Which biaxial strain in the (001) plane gives Fe2Co3Pt3 (P-4m2) an in-plane stress of 1.1 GPa, to within 0.1 GPa? Runs with CHGNet 0.3.0 in the chgnet package settle the question. Only the settings -1.6, -0.8, +0.8 and +1.6 % are available for runs.

A first calculation at +0.8 % gives 0.4 GPa. So far the result is too low. We know that more stretching needs more tensile stress. This tells us which side to search, and the next run uses +1.6 %, which gives 1.1 GPa. With this result the search is complete.